We search 12 crystals of space group P2/m for one with a density of 6.87 g/cm³, within 0.20 g/cm³. Each candidate is calculated in turn with LDA in SIESTA. Below, each candidate is shown with its mean atomic mass, which is known beforehand.

| candidate | mean atomic mass (u) |
|---|---|
| GeSnSe2S2 | 68.9 |
| MnGaSe2Cl | 63.6 |
| BaSrTl4O4 | 110.6 |
| Nb2O5 | 38.0 |
| Li3PtSn4 | 86.3 |
| LiInBi4Sb4Te14 | 134.6 |
| VPt3Se8 | 105.7 |
| Al2CuPt | 78.1 |
| TaPt3Se8 | 116.5 |
| NbPt3Se8 | 109.2 |
| Al2GaInN4 | 36.8 |
| BiSb | 165.4 |

Earlier results for crystals of space group P2/m show that those with a higher mean atomic mass mostly have a higher density. This guides the choice of candidates.

The first candidate is LiInBi4Sb4Te14, and its density comes out as 7.26 g/cm³.

This is too high, so we go to a crystal with a lower mean atomic mass: TaPt3Se8, whose mean atomic mass is 116.5 u. It gives 9.31 g/cm³.

With TaPt3Se8, we moved away from the target, which the rule of thumb did not predict. The mean atomic mass alone does not decide the outcome. The search continues. Since the value is too high, we move to MnGaSe2Cl, which has a lower mean atomic mass (63.6 u). The result is 5.00 g/cm³.

A straight line through the last two results puts the target at a mean atomic mass of about 86.6 u. Of the crystals left, Li3PtSn4 comes nearest, at 86.3 u, and gives 7.01 g/cm³.

The search ends here, since this crystal is the one sought.